Among 13 crystals that contain titanium, one is sought whose volume per atom equals 16.45 Å³ within 0.30 Å³. Each candidate is calculated in turn with PBEsol in VASP 6.6.1. The following table gives the known mean atomic mass of every candidate.

| candidate | mean atomic mass (u) |
|---|---|
| Ba3ZrTi2Se9 (P4mm) | 87.3 |
| PbTiO3 (Imma) | 60.6 |
| ZrTiNbN3 (I4mm) | 45.7 |
| TiSi4C5 (Imm2) | 22.0 |
| TiTaN (P4/nmm) | 80.9 |
| TiTa (R-3m) | 114.4 |
| Ti3Ag (Cu3Au type) | 62.9 |
| Ti2MnCN2 (P3m1) | 31.8 |
| Sr3HfTi2O9 (Cmmm) | 45.4 |
| TiNbVWO8 (Pmmm) | 42.0 |
| Hf3TiO8 (Pmmm) | 59.3 |
| TiPbBi2O6 (Pmm2) | 76.9 |
| TiNb3Al2C2 (P3m1) | 50.6 |

The choice is guided by earlier results for crystals that contain titanium, in which a higher mean atomic mass was mostly accompanied by a larger volume per atom. The first calculation is made for Sr3HfTi2O9 and yields 12.48 Å³. The result lies below the target, so the search turns to Ti3Ag, whose mean atomic mass of 62.9 u is higher. Its calculated value is 16.39 Å³. Since this result is within the tolerance of the target value, the search among the candidates is complete.